Which of 12 crystals of three elements has a minimum direct gap of 1.92 eV, within 0.09 eV? The minimum direct gap is calculated for one candidate at a time with optB86b-vdW in VASP 6.6.1.

The following table gives the volume per atom of the candidates. The values come from earlier calculations.

| candidate | structure | volume per atom (Å³) |
|---|---|---|
| ScGaN2 | R-3m | 10.4 |
| TiSnCl6 | Fm-3m | 33.6 |
| ZnCd2Te3 | Imm2 | 32.9 |
| Mg3ZnO4 | P4/mmm | 9.6 |
| ZrTiS6 | Pm | 19.6 |
| B3BiAs2 | P3m1 | 16.1 |
| Ge2N2O | Cmc2_1 | 13.8 |
| Ca2ZnO3 | P-6m2 | 14.9 |
| CaTiO3 | cubic perovskite | 11.5 |
| Ge2As2O | Cmc2_1 | 21.0 |
| SrCu2O2 | I4_1/amd | 14.6 |
| Zn2CdO3 | Imm2 | 13.4 |

Among crystals of three elements, a larger volume per atom has in earlier results mostly gone together with a smaller minimum direct gap. The search draws on this tendency. The search starts with Ge2N2O. The result is 2.90 eV. The value lies above the target. A larger volume per atom is called for, and Ge2As2O, at 21.0 Å³, gives 0.75 eV. A straight line through the last two results puts the target at a volume per atom of about 17.1 Å³. Among the remaining candidates, B3BiAs2 comes nearest with 16.1 Å³, and it gives 0.67 eV. With B3BiAs2, the search moves away from the target. The volume per atom clearly does not account for everything. We proceed nonetheless. Since the value is too low, the next candidate should have a smaller volume per atom. For SrCu2O2 (14.6 Å³), the result is 1.87 eV. The tolerance is satisfied. The search ends with this crystal.